The task is to set the pressure so that the minimum optical phonon frequency of K2Se (antifluorite) is 134.31 cm⁻¹, give or take 2.00 cm⁻¹. We use PBEsol calculations in Quantum ESPRESSO. Only the following settings are possible for the runs: 0, 1, 2 and 4 GPa.

At 2 GPa, the first run gives 138.41 cm⁻¹. The value is too high. With only one run, we do not know which direction helps. We try 0 GPa next and get 121.16 cm⁻¹.

The target lies between the results at 0 GPa and 2 GPa. So the next run is at 1 GPa, between the two. It gives 130.45 cm⁻¹. 1 GPa and 2 GPa are neighbouring settings. Their results enclose the target of 134.31 cm⁻¹. Still, both miss the tolerance. The nearer result is for 1 GPa, at 130.45 cm⁻¹. A straight line between them meets the target at about 1.5 GPa.